# Finding the thickness of a film with (010) faces at which ZnCdHg2S4 (Cm) reaches a target minimum direct gap

The aim is to find the thickness of a film with (010) faces at which the minimum direct gap of ZnCdHg2S4 (Cm) equals 1.383 eV to within 0.030 eV. I use PBE calculations carried out with GPAW. Calculations were feasible at 4.1, 6.2, 8.2 and 10.3 Å and at no other setting.

A first calculation at 4.1 Å results in 1.702 eV. I began at an extreme of the setting range and obtained a value above the target. That left settings on one side only, and I continued with 6.2 Å, which yielded 1.374 eV. This matches the target of 1.383 eV within the tolerance, so I stopped the search after two runs.